### Finding the strain along [0001] under uniaxial stress that gives GaAgO2 (R-3m) a target minimum direct gap

At which strain along [0001] under uniaxial stress does the minimum direct gap of GaAgO2 (R-3m) reach 1.70 eV, within 0.01 eV? We answer this with PBEsol calculations in FLEUR MaX-R8.1. Keep in mind that the structures were not relaxed with the same method: the relaxation was done with HSE06. We can only run the calculation at the following settings: -0.8, 0, +0.8 and +1.6 %.

The first run, at 0 %, gives 1.79 eV. The value is above the target, but one run does not show the direction. So we try +1.6 %, which gives 1.60 eV.

The linear estimate from the two latest results is about +0.76 %. The closest setting to that is +0.8 %, which gives 1.70 eV. This is close enough to 1.70 eV, so the search is complete after three runs.